We look for a change in volume per atom of 8.56 %, within 0.20 %, among 13 point defects in crystals that contain arsenic. The change in volume per atom is calculated with r2SCAN in the unnamed code, one candidate at a time.

We already know the distance to the site's neighbours of each candidate from earlier calculations:

```
candidate,crystal structure,defect,mean distance to neighbours (Å)
In5As4P,I-4,25% Te,2.93
OsAs2,Pnnm,"C-doped, cell of 24 atoms",2.33
GaIn2Sb2As,Cm,"Mg-doped, cell of 36 atoms",2.72
GaIn3BiAs3,Amm2,"S-doped, cell of 32 atoms",2.69
Nb3AsP2,C2,"Te-doped, cell of 36 atoms",2.69
GaInAsN,I2_12_12_1,"Al-doped, cell of 32 atoms",2.21
Ga5As4P,Cm,"Hg-doped, cell of 30 atoms",2.59
AlGa5As6,R3,"S-doped, cell of 24 atoms",2.47
Al5GaAs3P2N,Cm,"Sb-doped, cell of 36 atoms",2.55
Ga3InAs4,P-43m,"Cd-doped, cell of 32 atoms",2.61
Al2In2AsP3,Pmm2,"Zn-doped, cell of 32 atoms",2.40
Al2GaAs2P,Cm,25% Te,2.70
NbAs2,I4/mmm,11.1% Ti,2.79
```

To choose, we use what earlier results show for point defects in crystals that contain arsenic. Those with a larger distance to the site's neighbours mostly have a larger change in volume per atom as well.

Our first calculation is for C-doped OsAs2. It gives -1.51 %.

That is too low. So next we pick a crystal with a larger distance to the site's neighbours: In5As4P with 25% Te, at 2.93 Å. It gives 8.62 %.

This is the crystal we were looking for.